This search sought the biaxial strain in the (010) plane giving Si3Sn (Fmm2) a volume per atom of 25.209 Å³, within 0.040 Å³. All runs used SevenNet-l3i5 with SevenNet. Runs were possible only at -1.5, -0.75, 0, +0.75 and +1.5 %.

A first calculation at 0 % returned 24.992 Å³. The value so far was too low. Since stretching a crystal usually gives it more volume, the next run used +0.75 %, which gave 25.197 Å³. The tolerance was met at this point, and the search for 25.209 Å³ was complete.